# Adjusting biaxial strain in the (0001) plane to reach a specified minimum direct gap in Al2GaInP4 (P3m1)

For Al2GaInP4 (P3m1), the biaxial strain in the (0001) plane is varied until the minimum direct gap comes to 1.913 eV, within 0.030 eV. The calculations use G0W0@PBE in VASP 6.6.1. All calculations start from structures previously relaxed with PBEsol. The choice of setting is restricted to -1.5, 0, +1.5 and +3 %.

The search begins at +3 %, which gives 1.534 eV. Because the first run sat at the edge of the range and its value was too low, the search can only move in one direction. +1.5 % is next and yields 1.738 eV. The last two results, joined by a straight line, reach the target at about +0.2 %. At 0 %, the nearest available setting, the result is 1.929 eV. That meets the target of 1.913 eV. Search complete.